# Screening sheets that contain sulfur for a target minimum direct gap

The search covers 12 sheets that contain sulfur and looks for a minimum direct gap of 0.989 eV, allowing 0.050 eV. Candidates are calculated singly with r2SCAN+D3(BJ), using VASP 6.6.1. The following table gives the mean nearest-neighbour distance of the candidates, taken from calculations made earlier.

| candidate | form | mean nearest-neighbour distance (Å) |
|---|---|---|
| WMo3S8 | 2 layers | 2.400 |
| W3MoS8 | single layer | 2.404 |
| GeSeS | single layer | 2.465 |
| HfSeS | 5 layers | 2.577 |
| BiSbTe2S | parallel, Te over Te | 2.926 |
| Ga4In2Se3S3 | single layer | 2.406 |
| W3SeS5 | single layer | 2.418 |
| Cu2WS4 | 4 layers | 2.251 |
| Zr2Se3S | 2 layers | 2.625 |
| W2MoSe2S4 | 2 layers | 2.427 |
| HfS3 | 2 layers | 2.322 |
| BiSbS3 | 2 layers | 2.534 |

Earlier results for sheets that contain sulfur indicate that a larger mean nearest-neighbour distance mostly goes with a smaller minimum direct gap, and the workflow uses this to choose among the candidates.

For WMo3S8, the first crystal calculated, the minimum direct gap is 1.765 eV.

With the last result too high, Zr2Se3S is chosen next for its larger mean nearest-neighbour distance of 2.625 Å. Its calculation gives 0.878 eV.

Drawing a straight line through the two most recent results places the target near a mean nearest-neighbour distance of 2.597 Å. The nearest remaining crystal is HfSeS, at 2.577 Å, which yields 0.977 eV.

Since the result lies within the tolerance around the target of 0.989 eV, this crystal is the one sought, and the search is complete.